# Screening crystals of three elements for a target band gap

Which of 12 crystals of three elements has a band gap of 0.85 eV, within 0.04 eV? We calculated the band gap with rev-vdW-DF2 in VASP 6.6.1, one candidate at a time. As a starting point, the table below lists the formation energy of each candidate as obtained in earlier calculations.

| candidate | formation energy (eV/atom) |
|---|---|
| Co3Ag2F8 (R-3m) | −1.50 |
| WMoS4 (P-3m1) | −1.00 |
| ReSnS4 (P2/m) | −0.40 |
| PbBi4Te7 (P-3m1) | −0.26 |
| Ta2PdSe6 (C2/m) | −0.68 |
| PtGeO2 (P4mm) | −0.55 |
| WMo2S6 (P-6m2) | −1.01 |
| FePO3 (C2/m) | −1.51 |
| GaBAs2 (Aem2) | 0.36 |
| PdReS4 (P2/m) | −0.31 |
| HfCdCl6 (R-3m) | −1.62 |
| W3MoSe8 (P-6m2) | −0.58 |

Among crystals of three elements, a higher formation energy has mostly been found together with a smaller band gap in earlier results, and the selection of candidates was guided accordingly.

The search started with ReSnS4, whose band gap comes out as 0.00 eV. Since the result is too low, WMoS4, whose formation energy is lower at −1.00 eV/atom, was calculated next, giving 0.86 eV. This agrees with the target of 0.85 eV within the tolerance, so this crystal is the one sought, identified after two runs.